Crystals of space group Pm: looking for a given density of states near the Fermi level

Using LDA in FLEUR, we calculate the density of states near the Fermi level of candidates from a set of 14 crystals of space group Pm, one at a time, until one lies within 0.01 states/eV per atom of 0.33 states/eV per atom. The crystal structures had been relaxed with PBE before these calculations.

Each candidate comes with a known mean atomic mass, listed below.

<table>
<tr><th>candidate</th><th>mean atomic mass (u)</th></tr>
<tr><td>Pt3IrSi4</td><td>111.22</td></tr>
<tr><td>ZrTi2NiSi4</td><td>44.75</td></tr>
<tr><td>PdPt5SiGe2</td><td>139.46</td></tr>
<tr><td>Ni3PdGe4</td><td>71.63</td></tr>
<tr><td>Nb3WSi4</td><td>71.86</td></tr>
<tr><td>CoNiPt2Si4</td><td>77.52</td></tr>
<tr><td>ZrTi3Si4</td><td>43.40</td></tr>
<tr><td>CrCoNi2B4</td><td>33.94</td></tr>
<tr><td>Pd3IrSi4</td><td>77.98</td></tr>
<tr><td>ZrTa3Si4</td><td>93.30</td></tr>
<tr><td>Al4CoNiPt2</td><td>76.96</td></tr>
<tr><td>Pd3PtSiGe3</td><td>95.04</td></tr>
<tr><td>Ni3IrSi4</td><td>60.08</td></tr>
<tr><td>IrRu3Si4</td><td>75.97</td></tr>
</table>

Among crystals of space group Pm, a higher mean atomic mass mostly goes with a lower density of states near the Fermi level, according to earlier results. That helps us decide which candidate to try.

1. First we calculate PdPt5SiGe2 and get 0.23 states/eV per atom.
2. The value is below the target, so we go to a lower mean atomic mass. Pt3IrSi4, with 111.22 u, gives 0.25 states/eV per atom.
3. Too low. We pick Pd3PtSiGe3, whose mean atomic mass is lower at 95.04 u, and obtain 0.27 states/eV per atom.
4. Drawing a straight line through the last two points, we expect the target near a mean atomic mass of 46.50 u. We pick ZrTi2NiSi4 (44.75 u), the nearest remaining, and get 0.58 states/eV per atom.
5. A linear estimate from the last two results points to a mean atomic mass of roughly 85.31 u. The closest candidate left is Pd3IrSi4, at 77.98 u, which gives 0.24 states/eV per atom.
6. The last two results give a linear estimate of about 69.18 u for the mean atomic mass. Of the crystals still left, Ni3PdGe4 is closest at 71.63 u. Its result is 0.33 states/eV per atom.

That matches the target within the tolerance, and the search ends with this crystal.